We have 15 crystals of space group Cmmm, and we want the one whose volume per atom comes to 13.961 Å³, give or take 1.000 Å³. Each candidate gets its own PET-OMAD-S calculation in UPET 0.3.1. For every candidate we already know the mean atomic mass, listed below.

```
candidate	mean atomic mass (u)
TaNbAl6	54.5
NbSi	60.5
NbBiO4	61.0
HfNb2Si3	74.8
HfTa7N8	97.3
NbMo3N4	54.6
Sc3GaN4	32.6
LaY3N4	57.7
CsAsBr4	87.9
W2Te3O3	99.8
HfTiSi2	70.6
Ba2CaNb3O9	49.2
CsAsI4	119.2
RuGeSe4	81.6
HfWO4	71.1
```

Earlier results for crystals of space group Cmmm show that those with a higher mean atomic mass mostly have a larger volume per atom, and we use this to guide the choice. First up is W2Te3O3, with a volume per atom of 23.029 Å³. The result exceeds the target, so a lower mean atomic mass is needed. RuGeSe4 has 81.6 u and gives 21.604 Å³. The result exceeds the target. The next choice, HfTiSi2, has a lower mean atomic mass of 70.6 u and gives 15.746 Å³. Too high. NbBiO4, whose mean atomic mass is 61.0 u, is lower in mean atomic mass and gives 14.053 Å³. This is the one, so we stop the search here.